## K2BrCl (P4/mmm): adjusting pressure to reach a prescribed band gap

The question addressed is which pressure brings the band gap of K2BrCl (P4/mmm) to 6.595 eV, within 0.030 eV. Answers are obtained from B3LYP calculations carried out in VASP 6.6.1. Structural relaxation was carried out beforehand with a different method, PBE. Within this study, a crystal can be evaluated at 0, 1.5, 3 and 4.5 GPa only.

Starting at 0 GPa, one obtains 6.115 eV.

The initial calculation was made at an extreme setting and produced a value below the target. This leaves only settings on one side, and the search proceeds to 1.5 GPa, for which the result is 6.382 eV.

The last two results, joined by a straight line, point to about 2.7 GPa. Calculation at the nearest available setting, 3 GPa, returns 6.592 eV.

At 3 GPa the value of 6.592 eV meets the target, and the search concludes after three runs.